The task: among 10 crystals of space group Pmm2, find a crystal with a band gap of 1.0 eV, within 0.1 eV. SIESTA with PBE calculates one candidate after another.

The following table collects the formation energy of the candidates, as earlier calculations give it.

```
candidate,formation energy (eV/atom)
LuZrHf2,0.03
Fe2Co2Ni3Pt,-0.11
Ba2SrTi3O9,-3.27
Y2Sc3In3N8,-1.18
BaZrHfPbO6,-3.07
PdIrSi2,-0.52
TiNbV2Si8,-0.38
Ti3Zn,-0.08
Zr2HfTiO8,-3.31
AlGaSbAs,-0.27
```

Earlier results for crystals of space group Pmm2 guide the search. In these crystals, the band gap is mostly smaller when the formation energy is higher.

We begin with Fe2Co2Ni3Pt and obtain 0.0 eV. The result lies below the target. We therefore turn to PdIrSi2, whose formation energy of -0.52 eV/atom is lower, and obtain 0.0 eV. Too low, so we pick a crystal with a lower formation energy, namely Y2Sc3In3N8 at -1.18 eV/atom. It yields 1.0 eV. This crystal is therefore the one the search looks for.